Goal: find the strain along [001] under uniaxial stress at which AlFeCo2 (Heusler) has a density of 7.239 g/cm³ (±0.006 g/cm³). All runs used HSE06 in the unnamed code. Runs are only available at -3.6, -2.4, -1.2 and 0 %.

A first run at -2.4 % gives 7.325 g/cm³. So far the result is too high. Because stretching a crystal usually lowers its density, the setting moves to 0 %, which gives 7.243 g/cm³. This is within the tolerance, and the search is done.